**Tuning the volume per atom of ZnGeP2 (I-42d) by biaxial strain in the (001) plane**

The question is at which biaxial strain in the (001) plane the volume per atom of ZnGeP2 (I-42d) reaches 19.75 Å³, within 0.02 Å³. We answer it with SCAN calculations in VASP 6.6.1. Each run must use one of the settings -1.5, -1, -0.5 and 0 %. Other settings are not available.

Run 1 is made at 0 %. Result: 19.86 Å³.

Known from physics: stretching a crystal usually gives it more volume. With the current value too high, the search moves to −1 % and obtains 19.61 Å³.

From a linear estimate through the two most recent runs, the target should lie at about −0.44 %. The next run is at −0.5 %, the nearest available setting, and gives 19.74 Å³.

This is within tolerance. The answer is −0.5 %, where the value is 19.74 Å³ (target 19.75 Å³, three runs in total).